# Target volume per atom in crystals that contain oxygen

Candidates: 16 crystals that contain oxygen. Target volume per atom 26.3 Å³ ± 0.3 Å³. One calculation per candidate, BLYP+D3(BJ), VASP. Known mean atomic mass for all candidates:

```
candidate  structure  mean atomic mass (u)
SnO2        I4_1/amd                  50.2
HfO2          P2_1/c                  70.2
SrO        rock salt                  51.8
TiO2        I4_1/amd                  26.6
BaTiO3            Cm                  46.6
BaTiO3          Amm2                  46.6
LiNO3           R-3c                  13.8
Al2O3           Amm2                  20.4
SnO2          rutile                  50.2
Al2O3          P-3m1                  20.4
CuO        NiAs type                  39.8
Ba2CaMoO6      Fm-3m                  50.7
HfO2        P2_12_12                  70.2
CuO             C2/c                  39.8
SnO           P4/nmm                  67.4
Sr3SnO         Pm-3m                  79.5
```

Previous results for crystals that contain oxygen: higher mean atomic mass, mostly larger volume per atom. Used to order the candidates.

SnO first. Result 18.0 Å³.

Below target, so higher mean atomic mass next: HfO2 (P2_1/c), mean atomic mass 70.2 u, gives 11.6 Å³.

HfO2 (P2_1/c) moved the result away from the target, against the rule of thumb. Mean atomic mass does not decide alone. Search continues. To bring the result up, Sr3SnO is calculated next, with a higher mean atomic mass of 79.5 u. It gives 26.4 Å³.

That meets the target of 26.3 Å³, so this crystal is the one looked for. Stopped after three runs.